### Search over pressure for a chosen mean nearest-neighbour distance of In5As2P3 (R3m)

This entry records a search over pressure for In5As2P3 (R3m). The target is a mean nearest-neighbour distance of 2.528 Å, within 0.003 Å, and each run is a PBEsol calculation in VASP. The available runs cover 0, 1.5, 3 and 6 GPa and nothing in between.

Starting at 1.5 GPa, I obtain 2.545 Å. At this point the value was too high, and it is known that pressure usually brings the atoms closer together. Following that, I tried 6 GPa, which gave 2.497 Å. Drawing a straight line through the last two results puts the target at about 3.1 GPa. At 3 GPa, the nearest setting I can use, the result is 2.528 Å. This lies close enough to the target of 2.528 Å, and I stopped after three runs.